Among 12 films with (10-10) faces, which reaches a maximum atomic spin moment of 1.9 μB to within 0.1 μB? Quantum ESPRESSO calculations with PBE, one candidate at a time, will tell.

Table: density of states near the Fermi level of each candidate, from earlier calculations.

```
candidate            crystal structure                     film  DOS within 0.2 eV of the Fermi level (states/eV per atom)
NiPt(10-10)                       R-3m                    6.3 Å                                                       1.74
FeSi(10-10)                  NiAs type                    7.2 Å                                                       0.87
Ti9Ta2(10-10)                        –  14 Å, Ta at the surface                                                       1.20
Ni3Cu(10-10)                         –   9 Å, Cu at the surface                                                       1.62
Nb3Mn3Bi2As4(10-10)                  –   9 Å, Bi at the surface                                                       0.76
FeGe(10-10)                     P6/mmm                    7.2 Å                                                       0.89
Nb3Mn3Sn2As4(10-10)                  –   9 Å, Sn at the surface                                                       0.83
Fe2Si(10-10)                     P-3m1                   13.6 Å                                                       0.64
CrSb(10-10)                  NiAs type                    7.0 Å                                                       0.43
NiRu3(10-10)                         –   9 Å, Ni at the surface                                                       1.59
Ti4Ag(10-10)                         –  13 Å, Ag at the surface                                                       1.03
ZnCo(10-10)                     P6/mmm                   15.5 Å                                                       0.80
```

In earlier results for films with (10-10) faces, densities of states near the Fermi level and maximum atomic spin moments mostly move in opposite directions: a higher density of states near the Fermi level, a smaller maximum atomic spin moment. The selection follows this trend.

The calculation for NiRu3(10-10), the first candidate, yields 0.1 μB. Below the target. Next is FeGe(10-10), whose density of states near the Fermi level is lower at 0.89 states/eV per atom, with a result of 2.3 μB. A straight line through the last two results gives a target density of states near the Fermi level of about 1.02 states/eV per atom. Ti4Ag(10-10), at 1.03 states/eV per atom, is the closest one left and yields 0.7 μB. After three runs, the search ends without a match. The results so far and the search rule place the wanted density of states near the Fermi level between 0.89 states/eV per atom and 1.03 states/eV per atom, but none of the untried candidates falls in that range. The closest result was that of FeGe(10-10), at 2.3 μB.